Runs with r2SCAN in the unnamed plane-wave code determine at which share of P replaced by Ge the lattice parameter b of PtSn3P2 (P1) comes to 6.1233 Å, within 0.0030 Å. Runs are possible only at the following settings: 0, 8.33, 12.5 and 25 %.

The first run, at 8.33 %, gives 6.0880 Å.

Too low, with no direction known from one run. A second run at 0 % yields 6.0675 Å.

A linear estimate through the last two results gives about 22.7 %. Nearest available is 25 %: 6.1240 Å.

This is within the tolerance. The search is complete after three runs.